To find a crystal among 10 crystals of three elements whose minimum direct gap equals 1.507 eV within 0.100 eV, we calculated the minimum direct gap candidate by candidate using PBE+D3 in SIESTA 5.4.2.

For each candidate, the volume per atom obtained in earlier calculations is given in the table below.

```
candidate         structure  volume per atom (Å³)
LiAgF2                 R-3m                 12.31
Mg2SiO4                Pnma                 10.62
ZnSiN2               Pna2_1                 10.41
AlGa3P4                P3m1                 20.89
Ga3AlN4                P3m1                 11.40
LiCdP          half-Heusler                 18.42
MgHgS2                  R3m                 24.38
LaBrCl2                  Pm                 28.06
KMgH3      cubic perovskite                 12.97
LiAuO                I4/mmm                 13.33
```

For crystals of three elements, a larger volume per atom has mostly been found alongside a smaller minimum direct gap in earlier results, which informed the order in which candidates were examined.

The initial calculation, for LiCdP, gives 0.787 eV. As the value lies below the target, the search continued with LiAuO, which has a smaller volume per atom of 13.33 Å³ and gives 1.514 eV. Its value matches the target of 1.507 eV within the tolerance, so this is the crystal that was sought.